**Search over pressure for a target density of Na3SbS4 (I-43m)**

Target: a density of 2.896 g/cm³ (within 0.010 g/cm³) for Na3SbS4 (I-43m). The pressure is varied and each setting is calculated with PET-MAD-S 1.6 in UPET. Calculations are available only at 0, 0.5, 1 and 2 GPa.

The first run, at 2 GPa, gives 3.092 g/cm³. The value so far is too high. Since pressure raises the density, the next run uses 0.5 GPa, which gives 2.940 g/cm³.

A linear estimate through the last two points gives about 0.07 GPa, so the next run is at 0 GPa. It yields 2.891 g/cm³. This satisfies the tolerance. No more settings are tried.